**Search among crystals that contain titanium for a prescribed maximum zone-centre phonon frequency without LO shift**

Calculations with PBEsol in the unnamed code were performed for one candidate at a time, to identify which of 10 crystals that contain titanium has a maximum zone-centre phonon frequency without LO shift of 818.11 cm⁻¹ within 20.00 cm⁻¹. Earlier calculations give the following values of the volume per atom for the candidates.

| candidate | volume per atom (Å³) |
|---|---|
| ZrTiZn2O6 (R3) | 10.851 |
| TiCuAg2 (P3m1) | 15.373 |
| HfTiGa2As2 (C2) | 16.459 |
| TiMo3N2 (Imm2) | 11.665 |
| MgTi4InC2 (P-6m2) | 14.925 |
| Sr4TiSnO8 (C2/m) | 14.042 |
| Ti2MnPbO6 (P4/mmm) | 11.505 |
| TiSi4GeN8 (Pm) | 11.298 |
| TiWC (I-4m2) | 12.631 |
| TiTaCu2 (Pmmm) | 14.086 |

Within crystals that contain titanium, earlier results link a larger volume per atom to a lower maximum zone-centre phonon frequency without LO shift in most cases. The candidates were chosen on this basis.

For MgTi4InC2, the first candidate, the calculated maximum zone-centre phonon frequency without LO shift is 648.29 cm⁻¹. The result is too low. The next candidate, Sr4TiSnO8, has a smaller volume per atom (14.042 Å³) and gives 788.48 cm⁻¹. Since the value falls short of the target, TiWC was taken next because of its smaller volume per atom of 12.631 Å³. The result is 812.85 cm⁻¹. TiWC meets the target with 812.85 cm⁻¹, after three runs.